How the biaxial strain in the (001) plane sets the in-plane stress of SrZrO3 (I4/mcm)

For SrZrO3 (I4/mcm), we look for the biaxial strain in the (001) plane that brings the in-plane stress to -6.7 GPa, allowing a tolerance of 0.6 GPa. Each run is a CHGNet 0.3.0+D3(BJ) calculation in the chgnet package. For this question, results are available only for -2.4, -1.2, +1.2 and +2.4 %.

At +1.2 %, the first calculation yields 2.8 GPa. We know that more stretching needs more tensile stress. With the current value too high, this points to -1.2 % as the next setting, and the run there gives -3.4 GPa. A straight line through the last two runs reaches the target at about -2.5 %. The nearest setting available is -2.4 %, which gives -6.7 GPa. This value is close enough to the target, so the search is finished.